To find a minimum direct gap of 2.321 eV within 0.100 eV among 15 crystals of space group P6_3/mmc that contain oxygen, we calculated the candidates one at a time with PBEsol in FLEUR MaX-R8.1. All geometries were relaxed with r2SCAN first, and the values here were calculated on those.

The mean atomic mass is already known for every candidate and is listed below.

\begin{tabular}{lr}
\hline
candidate & mean atomic mass (u) \\
\hline
ScInCd2O5 & 52 \\
LiO & 11 \\
BaO & 77 \\
Zn4AlGaO7 & 36 \\
AlInO3 & 38 \\
Zn2AlInO5 & 39 \\
ScAlO3 & 24 \\
Zn4AlInO7 & 40 \\
YInCd2O5 & 57 \\
ScGaO3 & 33 \\
RbScO2 & 41 \\
ScAuO2 & 68 \\
YAlO3 & 33 \\
CuScO2 & 35 \\
LiScO2 & 21 \\
\hline
\end{tabular}

For crystals of space group P6_3/mmc that contain oxygen, earlier results point to a rule: a higher mean atomic mass usually means a smaller minimum direct gap. That guides the choice of candidates.

The first candidate is RbScO2, with a minimum direct gap of 1.058 eV. That is too low, so next comes a crystal with a lower mean atomic mass: ScAlO3, at 24 u. It gives 4.435 eV. Going by a linear estimate through the last two results, the target needs a mean atomic mass of about 35 u. Next is CuScO2, closest at 35 u, which gives 2.319 eV. This crystal is the one we were after, and the search ends.